The question for ScGaO3 (P6_3/mmc) is this: at which biaxial strain in the (0001) plane does its volume per atom come to 11.563 Å³, within 0.020 Å³? Calculations with PET-OMat-S in UPET will tell us. Here the choice is limited: a run can be performed at -1, 0, +1 and +2 %, and at no other setting.

The first run, at 0 %, gives 11.391 Å³. So far the result is too low. Physics tells us that stretching a crystal usually gives it more volume, and following that hint we move to +2 %, where the value comes out at 11.600 Å³. With the target enclosed by the runs at 0 % and +2 %, we choose +1 %, which lies between them, and the calculation gives 11.498 Å³. No available setting meets the target of 11.563 Å³. It lies between the results for +1 % and +2 %, which are neighbours, but both miss the tolerance. Of these, +2 % comes closest with 11.600 Å³, and linear interpolation places the target at about +1.6 %.